Which biaxial strain in the (001) plane gives YNi2B2C (I4/mmm) a c-axis product of resistivity and mean free path of 9.9 ×10⁻¹⁶ Ω m², to within 0.2 ×10⁻¹⁶ Ω m²? We find out by calculating with PBEsol in VASP. Here the calculations cover -3, -2, -1 and 0 % and no other settings.

We start at 0 % and get 12.7 ×10⁻¹⁶ Ω m².

Starting at an end of the range, we get a value that is too high. That leaves one direction to search in. −2 % comes next and gives 9.9 ×10⁻¹⁶ Ω m².

We are within the tolerance now, so we can stop. In total it takes two runs.